Here the aim is to find, among 9 crystals that contain fluorine, one with a minimum direct gap of 6.57 eV, within 0.10 eV. The calculations use WC in Elk and cover one candidate at a time. Before these calculations, the structures were relaxed with r2SCAN.

The mean atomic mass is already known for all candidates. It is given in the table below.

```
candidate         structure  mean atomic mass (u)
SrF2                  P-62m                    42
BiF3                  Fm-3m                    66
NaMgF3     cubic perovskite                    21
BiOF                 P4/nmm                    81
KMgF3      cubic perovskite                    24
NaF               rock salt                    21
BaClF                P4/nmm                    64
InF3              ReO3 type                    43
AsF3                  Fm-3m                    33
```

Earlier work on crystals that contain fluorine gives a rule. A higher mean atomic mass mostly means a smaller minimum direct gap. The search follows this rule.

1. The search begins with InF3, which gives 4.28 eV.
2. Since this is too low, NaMgF3 is chosen next. Its mean atomic mass, 21 u, is lower. It gives 6.60 eV.

NaMgF3 meets the target of 6.57 eV with 6.60 eV. The search took two runs.